## HfTiO4 (I-4m2): pressure required for a target density

Calculations with PET-OMAD-S in UPET determine at which pressure the density of HfTiO4 (I-4m2) reaches 6.60 g/cm³ within 0.02 g/cm³. The accessible settings are limited to 0, 3, 6 and 12 GPa.

A first run at 12 GPa gives 6.79 g/cm³. The result is too high. It is known that pressure raises the density, which points to 6 GPa. The run at 6 GPa gives 6.60 g/cm³. The result matches the target of 6.60 g/cm³ within tolerance, and no further runs are needed.